# Screening of crystals that contain lead by minimum direct gap

Using PBEsol in FLEUR, the minimum direct gap of 10 crystals that contain lead is calculated one candidate at a time until one lies within 0.1 eV of 2.8 eV. Before these calculations, all structures had been relaxed with r2SCAN.

For all candidates, the mean atomic mass is known in advance:

```
candidate,structure,mean atomic mass (u)
CdPbTeSe,P3m1,131.55
Al2SnPbO6,I-42m,47.59
Pb3TeSe2,P-3m1,151.19
CdPbSeS,P3m1,107.66
Hf3PbO8,Immm,72.56
SnPbO3,R3m,74.78
CaZr2PbO6,I-42m,52.57
Si2SnPbO8,Cmmm,42.51
Ge2PbTe3,Immm,122.54
Sr2ZrPbO6,Fm-3m,56.97
```

Earlier results for crystals that contain lead show that those with a higher mean atomic mass mostly have a smaller minimum direct gap. This trend guides the choice of candidates.

1. The search begins with CdPbTeSe. Its minimum direct gap is 1.0 eV.
2. The value is too low, so we turn to Sr2ZrPbO6, whose mean atomic mass is lower at 56.97 u. Its result is 2.7 eV.

This crystal meets the target of 2.8 eV within the tolerance, and the search stops.